Sought is the pressure at which In4As3P (R3m) has a volume per atom of 26.0 Å³ (within 0.1 Å³). Calculations with GFN1-xTB in tblite are used for this. No settings other than 0, 1, 2 and 4 GPa are accessible for the runs.

A starting run at 0 GPa yields 27.7 Å³.

Because pressure lowers the volume per atom, a value that is too high indicates on which side the next setting should lie. The setting 2 GPa was taken and yielded 26.8 Å³.

A straight line through the last two runs reaches the target at about 3.8 GPa. The nearest available setting, 4 GPa, gives 26.0 Å³.

The target of 26.0 Å³ is met at 4 GPa, with 26.0 Å³. Three runs were needed.